Which of 9 crystals that contain thulium has a maximum atomic spin moment of 1.615 μB, within 0.007 μB? We calculate the maximum atomic spin moment one candidate at a time with r2SCAN in VASP 6.6.1. Values of the mean nearest-neighbour distance from earlier calculations are available for all candidates and appear in the table that follows.

```json
[
  {"candidate": "TmNiP (half-Heusler)", "mean nearest-neighbour distance (Å)": 2.547},
  {"candidate": "TmAl3 (Cu3Au type)", "mean nearest-neighbour distance (Å)": 2.969},
  {"candidate": "TmHg (CsCl type)", "mean nearest-neighbour distance (Å)": 3.194},
  {"candidate": "TmSb (rock salt)", "mean nearest-neighbour distance (Å)": 3.104},
  {"candidate": "TmNiBi (half-Heusler)", "mean nearest-neighbour distance (Å)": 2.788},
  {"candidate": "TmP (rock salt)", "mean nearest-neighbour distance (Å)": 2.807},
  {"candidate": "TmAs (rock salt)", "mean nearest-neighbour distance (Å)": 2.892},
  {"candidate": "TmNiSb (half-Heusler)", "mean nearest-neighbour distance (Å)": 2.728},
  {"candidate": "TmNiAs (half-Heusler)", "mean nearest-neighbour distance (Å)": 2.607}
]
```

Previous results for crystals that contain thulium suggest that their maximum atomic spin moment mostly falls as the mean nearest-neighbour distance rises, being smaller where the mean nearest-neighbour distance is larger. This relation guided which candidates were tried.

We begin with TmAl3, which gives 1.497 μB. The value falls short of the target, so the next candidate has a smaller mean nearest-neighbour distance. This is TmNiSb, with 2.728 Å, and it gives 1.653 μB. A straight line through the last two results puts the target at a mean nearest-neighbour distance of about 2.787 Å. Of the remaining candidates, TmNiBi comes closest (2.788 Å), and it gives 1.616 μB. This crystal therefore meets the target of 1.615 μB, which completes the search after three runs.